The target was a band gap of 2.40 eV, within 0.09 eV, among 12 sheets that contain tin. Calculations used optB88-vdW in SIESTA, one candidate at a time.

Each candidate's mean nearest-neighbour distance, as obtained in earlier calculations, is given in the following table.

```
candidate          form  mean nearest-neighbour distance (Å)
SnO2           2 layers                                2.143
SnO        single layer                                2.189
Pt2SnS6    single layer                                2.452
TiSnSe4        2 layers                                2.633
SnS2       single layer                                2.634
HfSn2Se6   single layer                                2.738
SnSeS      single layer                                2.687
SnSe2      single layer                                2.777
Zr2HfSnO8  single layer                                2.119
ZrSnO4     single layer                                2.130
ZrSnN2Cl2  single layer                                2.349
ZrSnSe2S2  single layer                                2.612
```

Earlier results for sheets that contain tin showed that those with a larger mean nearest-neighbour distance mostly had a smaller band gap. This trend guided the choice of candidates.

The search began with ZrSnSe2S2, which gave 0.00 eV.

The result lay below the target. The next candidate, Zr2HfSnO8, had a smaller mean nearest-neighbour distance (2.119 Å) and gave 2.35 eV.

The match was found here, after two runs.